Volume per atom of WSi2 (I4/mmm) versus share of Si replaced by Ge: search for a target value

Runs with HSE06 in the unnamed code determine at which share of Si replaced by Ge the volume per atom of WSi2 (I4/mmm) comes to 14.9 Å³, within 0.1 Å³. Only the settings 0, 12.5, 62.5, 87.5 and 100 % are accessible to the calculations.

The run at 12.5 % comes first and gives 13.6 Å³. This lies below the target. To find the direction, a second run is made at 87.5 %, which gives 14.7 Å³. The last step went the right way but not far enough, so 100 % is next. It gives 14.9 Å³. This lies within the tolerance, and the search is complete.